The aim is to find the pressure at which the mean nearest-neighbour distance of MgCu2 (cubic Laves) reaches 2.5193 Å, within 0.0070 Å. This is determined by calculations with SevenNet-l3i5 in SevenNet 0.13.0. Only the settings 0, 5, 10, 15 and 20 GPa can be used for the runs.

The first setting tested was 5 GPa, giving 2.5844 Å. Because pressure usually brings the atoms closer together, a result that is too high indicates on which side the next setting lies. 10 GPa was therefore run, giving 2.5478 Å. A linear estimate from the last two results places the target near 13.9 GPa. The closest available setting is 15 GPa, which gave 2.5171 Å. The target of 2.5193 Å is thereby met within the tolerance, and the search was stopped.